## A search through films that contain zinc for a specific ionisation energy

The question is which of 13 films that contain zinc has an ionisation energy of 6.97 eV, within 0.07 eV. The ionisation energy is calculated with PBE in SIESTA, one candidate at a time. The band gap of every candidate is available from previous calculations, listed below.

```
candidate,crystal structure,film,band gap (eV)
MgZn2CdS4(11-20),P3m1,7.9 Å,2.622
ZnSiN2(11-20),P3m1,6.1 Å,1.378
CdZnS2(11-20),R3m,7.9 Å,2.163
MgZnO2(101),I4_1/amd,7.7 Å,1.590
MgZnTe2(11-20),P3m1,8.9 Å,2.457
Mg3ZnO4(010),C2/m,6.0 Å,1.539
BaZn2As2(101),I4/mmm,3.9 Å,0.890
ZnHg4Se5(11-20),R3m,4.4 Å,1.640
MgZn3O4(010),Cm,6.6 Å,1.957
TiZnO3(11-20),R3c,7.7 Å,2.651
InGaZnO4(11-20),R3m,6.7 Å,1.594
ZnTe(10-10),wurtzite,7.5 Å,1.841
ZnO(10-10),wurtzite,5.7 Å,1.604
```

Looking at earlier results for films that contain zinc, the ones with a larger band gap mostly show a higher ionisation energy, so the band gap serves as a guide in the choice.

I started with InGaZnO4(11-20), which gives 6.22 eV.

We are below the target, so I chose CdZnS2(11-20), which has a larger band gap (2.163 eV). The calculation gives 5.99 eV.

With CdZnS2(11-20) the value went the wrong way, which shows that the band gap is not the only factor. We are below the target, so I chose MgZn2CdS4(11-20), which has a larger band gap (2.622 eV). The calculation gives 6.15 eV.

The result is below the target, so I moved to a crystal with a larger band gap, namely TiZnO3(11-20) (2.651 eV). That gives 6.95 eV.

So this crystal is the one, found after four runs.